This search asks which of 11 crystals that contain selenium reaches a maximum zone-centre phonon frequency without LO shift of 361.0 cm⁻¹, within 5.0 cm⁻¹. The maximum zone-centre phonon frequency without LO shift is computed for a single candidate at each step, with Stillinger-Weber in LAMMPS. Earlier calculations give the bulk modulus of each candidate, listed below.

| candidate | bulk modulus (GPa) |
|---|---|
| Cd3Hg3Se2S4 (Cm) | 60.39 |
| Zn2Cd2Se3S (Pm) | 65.00 |
| Cd6Te3Se2S (Pm) | 48.04 |
| Zn6Te5Se (P3m1) | 58.87 |
| ZnHgSe2 (Cm) | 58.52 |
| Zn5Te2Se2S (R3m) | 86.90 |
| ZnCd3Se4 (Pm) | 57.12 |
| ZnCd2Te2Se (Imm2) | 50.59 |
| Zn4HgSeS4 (R3m) | 82.43 |
| Hg5Te4Se (Imm2) | 43.77 |
| ZnHg3TeSe2S (Amm2) | 57.50 |

For crystals that contain selenium, earlier results suggest a simple guide: a higher bulk modulus usually comes with a higher maximum zone-centre phonon frequency without LO shift.

Our first calculation is for ZnCd2Te2Se, and it gives a maximum zone-centre phonon frequency without LO shift of 290.0 cm⁻¹. Too low. We move to Zn2Cd2Se3S, whose bulk modulus is higher at 65.00 GPa, and get 417.2 cm⁻¹. The last two results, joined by a straight line, call for a bulk modulus of about 58.63 GPa. We take ZnHgSe2, the nearest remaining match at 58.52 GPa, and get 313.2 cm⁻¹. Linear estimate from the last two results: a bulk modulus of about 61.50 GPa. The nearest remaining candidate is Cd3Hg3Se2S4, with 60.39 GPa, and it gives 363.4 cm⁻¹. This is close enough, so the search ends with this crystal after four runs.